In this example we had 16 crystals of three elements and wanted to find one with a density of 6.639 g/cm³, within 0.300 g/cm³. We calculated the density with PET-MAD-S 1.6 in UPET 0.3.1, one candidate at a time. We already had the mean atomic mass of all candidates, as shown in the table below.

| candidate | mean atomic mass (u) |
|---|---|
| HfNbP2 (P6_3mc) | 83.3 |
| Ga2BAs3 (Imm2) | 62.5 |
| Hg2TeSe (Pmc2_1) | 151.9 |
| MgSiO3 (R-3c) | 20.1 |
| Ge3SeS2 (P-3m1) | 60.2 |
| Sn2IF3 (Cmcm) | 70.2 |
| KSnI3 (cubic perovskite) | 107.7 |
| Cd2SnF6 (Cmcm) | 50.8 |
| SrCaF4 (R-3m) | 33.9 |
| Rb2LiAu3 (P-3m1) | 128.1 |
| Ga4Sb3As (P3m1) | 89.9 |
| Hf5TiC6 (C2/m) | 84.4 |
| CoWP (Pnma) | 91.2 |
| TiTaSi4 (C2/m) | 56.9 |
| AlGa3O6 (R3) | 33.2 |
| Ti3AlB2 (P6_3/mmc) | 32.0 |

Our choice was guided by earlier results for crystals of three elements. In those, a higher mean atomic mass had mostly come with a higher density.

1. The search started with AlGa3O6. The calculation gave 5.891 g/cm³.
2. We were below the target. Following the rule of thumb, we tried Cd2SnF6, whose mean atomic mass of 50.8 u is higher. The result was 6.027 g/cm³.
3. We drew a straight line through the last two results. It reached the target at a mean atomic mass of about 130.0 u, so we took Rb2LiAu3, the closest remaining candidate at 128.1 u. It gave 6.620 g/cm³.

Its result fell within the tolerance of the target, and we ended the search after three runs.